**Search among crystals that contain boron for a target minimum optical phonon frequency**

Among 8 crystals that contain boron, I searched for one with a minimum optical phonon frequency within 4 cm⁻¹ of 151 cm⁻¹, calculating the candidates one at a time with MACE-MPA-0 in MACE 0.3.16. The table below lists the bulk modulus of each candidate, taken from earlier calculations.

```
candidate	bulk modulus (GPa)
AlGa4BSb6 (Cm)	54.21
TaB2 (P6_3/mmc)	337.76
Mn3B (Cmcm)	224.63
FeCoB2 (I-4m2)	241.60
ScBS3 (I-4m2)	92.05
AlGaBP3 (C222_1)	88.31
TaNbB2O8 (I-4m2)	237.92
FeNiB (Cm)	226.81
```

Among crystals that contain boron, earlier results show that those with a higher bulk modulus mostly have a higher minimum optical phonon frequency. I used this to guide the choice. For the first candidate, TaNbB2O8, the minimum optical phonon frequency is 171 cm⁻¹. Too high, so I looked for a lower bulk modulus and took Mn3B (224.63 GPa). The result is 151 cm⁻¹. This is the crystal sought, with a value that matches 151 cm⁻¹ within the tolerance.